### Which of the crystals that contain carbon has the static permittivity we want

The question is which of 10 crystals that contain carbon has a static permittivity of 12.67, within 0.30. I calculated the static permittivity for one candidate at a time, with r2SCAN in the unnamed plane-wave code.

Here is the minimum direct gap of each candidate, taken from earlier calculations.

```
candidate         minimum direct gap (eV)
MgC2 (C2/m)                         4.030
CuBC4N4 (P-43m)                     3.593
CaC2 (C2/m)                         3.105
SiCN2 (Pmn2_1)                      2.671
ZrSn3C4 (P-43m)                     2.487
ThCN (C2/m)                         2.178
ZnCd2C3N6 (C2/m)                    2.845
HfSiC2 (R3m)                        1.582
ZrSi7C8 (Pm)                        2.158
SrC2 (C2/m)                         3.023
```

The choice was guided by earlier results for crystals that contain carbon. In those, a larger minimum direct gap mostly came with a lower static permittivity.

The first candidate is SiCN2. Its static permittivity comes out as 7.81. The result is below the target. I moved to a crystal with a smaller minimum direct gap, ZrSi7C8 with 2.158 eV. It comes out at 12.43. That settles it, after two runs in total.